# Looking through crystals that contain magnesium for a target band gap

The goal here is to find, among 9 crystals that contain magnesium, a crystal with a band gap of 4.2 eV, within 0.1 eV. Each candidate is calculated separately with PBE+D3 in GPAW. The structures used here come from an earlier relaxation with PBEsol, not with the method of the present calculations.

We already have the mean atomic mass for all candidates, as listed below.

| candidate | structure | mean atomic mass (u) |
|---|---|---|
| MgSe | zinc blende | 51.64 |
| LaLuMgSe4 | I4mm | 93.44 |
| Mg2ZnHgSe4 | P4mm | 78.81 |
| MgTe2 | Pa-3 | 93.17 |
| Mg2ZnHgS4 | P4mm | 55.35 |
| MgCdF4 | Cmmm | 35.45 |
| Mg3Al2Si3N8 | Pm | 20.20 |
| LaLuMgS4 | I4mm | 66.63 |
| MgCd2Te3 | Immm | 105.32 |

In earlier results for crystals that contain magnesium, the mean atomic mass and the band gap mostly move in opposite directions, so a higher mean atomic mass points to a smaller band gap. This guides the choice.

A first calculation for Mg2ZnHgSe4 gives 0.0 eV. Too low. The next choice is MgCdF4, with a lower mean atomic mass of 35.45 u, and it yields 4.2 eV. This result meets the tolerance, so this crystal is the one we wanted.